Here is our question. Which of 9 crystals that contain aluminium has a degree of spin polarisation near the Fermi level of 54 %, within 2 %? We calculate the degree of spin polarisation near the Fermi level for one candidate at a time, using WC in FLEUR. All structures had been relaxed in advance. That relaxation used r2SCAN, a different method. The mean atomic mass does not need to be calculated. The table below gives it for every candidate.

```
candidate,structure,mean atomic mass (u)
MnAl2,P4/mmm,36
Mn4Al5Ni,P4/mmm,41
Mn4Al5Co,P4/mmm,41
AlFe3C,Pm-3m,41
AlInFe4B4,Cmmm,41
Mn3AlC,Pm-3m,41
TaAlCo6,P-6m2,70
Mn2AlCo4Ge,P4/mmm,56
Mn5Al4Ga,P4/mmm,45
```

The mean atomic mass is a good guide here. For crystals that contain aluminium, earlier results show that a higher mean atomic mass mostly means a higher degree of spin polarisation near the Fermi level. We choose candidates with this in mind.

Let us begin with Mn3AlC. Its degree of spin polarisation near the Fermi level is 47 %.

This result is too low. So we pick a crystal with a higher mean atomic mass. We choose Mn5Al4Ga, whose mean atomic mass is 45 u. It gives 53 %.

This crystal is the one we wanted. The search ends after two runs.